For CaHg (CsCl type), the aim is a volume per atom of 26.4 Å³ within 0.1 Å³, reached by varying the share of Hg replaced by Cd. The runs use PBEsol in Quantum ESPRESSO. Runs can be carried out at 0, 33.3, 66.7 and 100 %, and at no other setting.

A first calculation at 0 % yields 25.7 Å³.

The value from the first run, made at the end of the available range, is too low. The search accordingly moves to the settings that remain on one side, beginning with 66.7 %, which gives 26.4 Å³.

This satisfies the tolerance, which concludes the search.